**Finding the biaxial strain in the (10-10) plane at which SnPb (R-3m) reaches a target strain normal to the plane**

The strain normal to the plane of SnPb (R-3m) should come to −2.685 %, within 0.500 %. Calculations in the unnamed code with PBE show at which biaxial strain in the (10-10) plane this happens. Runs are possible only at -3, -1.5, +1.5 and +3 %.

At −3 %, the first result is 5.240 %. Because a crystal that is stretched in a plane usually gets thinner across it, a value that is too high calls for a step toward +1.5 %. That run yields −2.350 %. With −2.350 % at +1.5 %, the search ends after two runs.